The volume per atom of Al2Ni (CdI2 type) is to reach 13.863 Å³ within 0.020 Å³. The biaxial strain in the (0001) plane needed is found by calculations with PBEsol in GPAW. Calculations can be run at 0, +0.5, +1 and +1.5 % and at no other settings.

Run 1 at 0 %: 13.540 Å³. It is known that stretching a crystal usually gives it more volume. With the value too low, this favours +0.5 %, which gives 13.647 Å³. A straight line through the last two runs reaches the target at about +1.51 %. The nearest available setting, +1.5 %, gives 13.860 Å³. That matches 13.863 Å³ within tolerance, and the search stops here, after three runs.

Each run above, listed in sequence:

| strain (%) | volume per atom (Å³) |
|---|---|
| 0 | 13.540 |
| 0.5 | 13.647 |
| 1.5 | 13.860 |